For Bi (R-3m), we look for the thickness of a film with (10-11) faces that gives a surface energy of 0.328 J/m², to within 0.004 J/m². Each run is a PBE calculation in Quantum ESPRESSO. Only the settings 7.5, 11.3, 15.1 and 18.9 Å are open to calculation, and no values in between can be tried.

The search opens with a run at 11.3 Å, which gives 0.275 J/m².

Too low, then. One point says nothing about direction, so we add a run at 18.9 Å and obtain 0.326 J/m².

This is within the tolerance, and the search ends here after two runs.